**The lattice parameter a of BN (P-6m2) as the share of B replaced by Al is varied**

Using VASP and rev-vdW-DF2, we look for the share of B replaced by Al at which the calculated lattice parameter a of BN (P-6m2) equals 3.04 Å, allowing a deviation of 0.03 Å. Only 0, 16.7, 66.7 and 83.3 % are available as settings for the runs, and any answer must be chosen from among them.

As a starting point we take 0 %, and the result is 2.51 Å.

Run one took an extreme setting and fell short. Settings on one side are all that is left. Trying 16.7 % gives 2.62 Å.

If we draw a straight line through the two most recent results, it meets the target near 80 %. We therefore run at 83.3 %, the closest setting we can use, and get 3.04 Å.

This meets the target of 3.04 Å within the tolerance, and the search is complete.